# Tuning the lattice parameter c of SrSc2NbO6 (R32) through the pressure

At which pressure does the lattice parameter c of SrSc2NbO6 (R32) come to 13.73 Å, within 0.02 Å? This question is answered here with PBE calculations in CP2K. Only the settings 0, 1.5, 3, 4.5 and 6 GPa were available for the runs.

Starting at 0 GPa, the calculation returns 14.03 Å. It is known that pressure usually shortens the lattice parameters. As the current value was too high, this pointed towards 3 GPa, and that run returned 13.83 Å. From a linear estimate based on the last two runs, the target should be reached at about 4.5 GPa. Running at the nearest available setting, 4.5 GPa, gives 13.74 Å. This value is sufficiently close to the target, and so no further runs were needed.